At what biaxial strain in the (100) plane does GaFe2N3 (Imm2) have a density of states near the Fermi level of 0.549 states/eV per atom, within 0.007 states/eV per atom? PBE runs in Quantum ESPRESSO are used to find out. At -1.2, 0, +1.2 and +2.4 % a run is possible, and at no other setting.

A first calculation at 0 % returns 0.570 states/eV per atom. Above target. A second run at +1.2 % is needed to see the direction, and it gives 0.612 states/eV per atom. The step made things worse. So the next run goes the opposite way, to -1.2 %, and returns 0.537 states/eV per atom. The search ends without a match. Between the neighbouring settings -1.2 % and 0 % the target of 0.549 states/eV per atom is crossed, yet both results miss the tolerance. -1.2 % comes closest, at 0.537 states/eV per atom. Linear interpolation puts the target near -0.8 %.